In this section I look among 13 crystals of space group R3m for one whose formation energy is -0.8104 eV/atom, to within 0.0500 eV/atom. Each candidate was calculated in turn with r2SCAN+D3(BJ), using VASP 6.6.1. The candidates and their known mean atomic masses are as follows.

| candidate | mean atomic mass (u) |
|---|---|
| WS2 | 82.65 |
| InAuIN | 113.17 |
| CdSnS2 | 73.81 |
| ZnGeO3 | 37.20 |
| GaSbTe2Se | 105.13 |
| BiSbSe3 | 113.53 |
| BiAsTeSe2 | 113.89 |
| Bi3As5 | 125.19 |
| ZnGa2S4 | 47.58 |
| SiC | 20.05 |
| GaAuIN | 101.90 |
| ReSeS | 99.08 |
| In3SbTe6 | 123.18 |

In earlier results for crystals of space group R3m, the mean atomic mass and the formation energy have mostly risen together, a higher mean atomic mass going with a higher formation energy. I follow this trend in picking the next candidate.

For InAuIN, the first candidate, I obtain 0.3621 eV/atom.

The result is above the target. Moving to a lower mean atomic mass, I took ZnGeO3, at 37.20 u, which gives -1.4584 eV/atom.

A straight line through the last two results puts the target at a mean atomic mass of about 64.24 u. Of the remaining candidates, CdSnS2 comes nearest, at 73.81 u, and it gives -0.4461 eV/atom.

This is too high, so I turned to a crystal with a lower mean atomic mass: ZnGa2S4, whose mean atomic mass is 47.58 u. It gives -0.8005 eV/atom.

That matches the target of -0.8104 eV/atom, and the search among the crystals is complete.